This memo tracks a search: for SiGeN2O (P2_1), what thickness of a film with (100) faces brings the band gap to 3.05 eV within 0.02 eV? Each run uses PBEsol in the unnamed plane-wave code. The choice is restricted to the settings we can actually run, which are 4.8, 9.6, 14.4 and 19.2 Å.

Starting point: 9.6 Å, which gives 2.89 eV.

This falls short of the target, but from one run the direction is unclear. A run at 19.2 Å gives 3.06 eV.

That is inside the tolerance, so the search stops here after two runs.